Which of 11 crystals that contain niobium has a Debye temperature of 272.38 K, within 10.00 K? We calculate the Debye temperature for one candidate at a time, with r2SCAN in the unnamed plane-wave code. The table lists the mean nearest-neighbour distance of each candidate as obtained in earlier calculations.

| candidate | mean nearest-neighbour distance (Å) |
|---|---|
| NbAl5Ir2 (I4/mmm) | 2.5944 |
| Nb3AlC2 (P6_3/mmc) | 2.3059 |
| Hf2Nb2C3 (I4/mmm) | 2.2154 |
| Ta2NbCN2 (Amm2) | 2.0993 |
| Nb3AgPtW3 (Pmmm) | 2.7746 |
| Ta4NbP5 (P-6m2) | 2.5340 |
| NbAl6W (Cmmm) | 2.6909 |
| TaNbMo (P3m1) | 2.7652 |
| NbWC (Pmn2_1) | 2.1318 |
| HfNb2VN4 (P-6m2) | 2.1701 |
| Nb3Ir (Pm-3n) | 2.6513 |

Earlier results for crystals that contain niobium show that those with a larger mean nearest-neighbour distance mostly have a lower Debye temperature. This guides the choice.

Starting with Ta2NbCN2, we obtain a Debye temperature of 566.23 K. Above target. The next candidate, NbAl6W, has a larger mean nearest-neighbour distance of 2.6909 Å and gives 551.31 K. Too high. We move to a larger mean nearest-neighbour distance and take Nb3AgPtW3 (2.7746 Å), which gives 266.33 K. The target of 272.38 K is met, and the search ends with this crystal.